To find the pressure that gives Zn (hcp) a density of 8.15 g/cm³ (within 0.03 g/cm³), we ran a series of PBE+D3(BJ) calculations in Quantum ESPRESSO. For this question, the choice is limited to 0, 2, 4, 6 and 8 GPa, since those are the only settings at which runs are possible.

We start at 0 GPa. This gives 7.69 g/cm³. The current value is too low, and pressure raises the density. This points to 4 GPa as the next setting. The run gives 8.01 g/cm³.

Drawing a straight line through the last two results, the target falls at about 5.8 GPa. The nearest setting we can use is 6 GPa. It gives 8.15 g/cm³. Done after three runs: the setting 6 GPa gives 8.15 g/cm³, within tolerance.